How the biaxial strain in the (001) plane sets the density of V4Pd5Pt3 (C2)

We want to find the biaxial strain in the (001) plane at which the density of V4Pd5Pt3 (C2) reaches 12.09 g/cm³, within 0.02 g/cm³. To answer this, we run PET-OMat-S calculations in UPET. Only the following settings can be computed: 0, +1.5, +3 and +4.5 %.

At +1.5 %, the first calculation yields 12.39 g/cm³. We know that stretching a crystal usually lowers its density. With the current value too high, this points to +3 % as the next setting, and the run there gives 12.22 g/cm³.

If we draw a straight line through the last two results, it meets the target near +4.1 %. We therefore run at +4.5 %, the closest available setting, and obtain 12.08 g/cm³. This value is close enough to the target, so the search is finished.